# Tuning the volume per atom of Ta3VO10 (Pm) by pressure

We search for the pressure that brings the volume per atom of Ta3VO10 (Pm) to 12.21 Å³. The tolerance is 0.05 Å³. All runs use PET-OMAD-S in UPET 0.3.1. The runs are limited to 0, 3, 6 and 9 GPa.

At 6 GPa, the first run yields 12.54 Å³. The current value is too high. The next setting follows from physics, because pressure lowers the volume per atom. We choose 9 GPa. It yields 12.24 Å³. This falls within the tolerance of the target value, 12.21 Å³. The search ends after two runs.